The task: find the biaxial strain in the (001) plane at which Ba2TiSnO6 (P4/mmm) has a band gap of 1.60 eV, within 0.02 eV. We calculate with PBEsol in SIESTA. All structures here are relaxed beforehand with r2SCAN. We treat the settings as a discrete list: 0, +1, +2 and +3 %. A run at any value outside this list is not possible.

A first calculation at 0 % gives 1.81 eV. Our first choice is the setting at one end of the range, and the result is too high. Only one side is left to search. We continue with +2 %, which gives 1.59 eV. This is within the tolerance, so the search stops here.